The aim is to identify, among 9 crystals that contain tellurium, a crystal with a transverse speed of sound within 0.040 km/s of 2.200 km/s. The transverse speed of sound is obtained with MACE-MPA-0 in MACE for a single candidate at a time.

The following table gives the mean atomic mass of every candidate, which is available beforehand:

```
candidate     structure  mean atomic mass (u)
Na2TeO3             P-3                 36.93
Zn2TeSe             R3m                 84.33
La4Te3SO4            Cm                 86.21
Al2TeO6        P4_2/mnm                 30.84
Li2Te      antifluorite                 47.16
Ni2CuTe4         spinel                 98.76
ZrTeO             P2_13                 78.27
MnCrTe2             R3m                 90.53
CdSiTeC            P3m1                 70.03
```

For crystals that contain tellurium, previous results indicate that the transverse speed of sound is mostly lower where the mean atomic mass is higher. The choice of the next candidate is based on this trend. Starting with MnCrTe2, one obtains a transverse speed of sound of 1.447 km/s. As the result falls short of the target, the next candidate should have a lower mean atomic mass. CdSiTeC, with 70.03 u, gives 1.544 km/s. Being too low, this result points to a crystal with a lower mean atomic mass. The choice falls on Na2TeO3 (36.93 u), which yields 2.026 km/s. The value lies below the target. The search therefore turns to Al2TeO6, whose mean atomic mass of 30.84 u is lower, and obtains 4.755 km/s. The search ends without a match. From the results so far and the rule that guided the search, the wanted crystal should have a mean atomic mass between 30.84 u and 36.93 u. None of the untried candidates falls in that range. The closest result was that of Na2TeO3, at 2.026 km/s.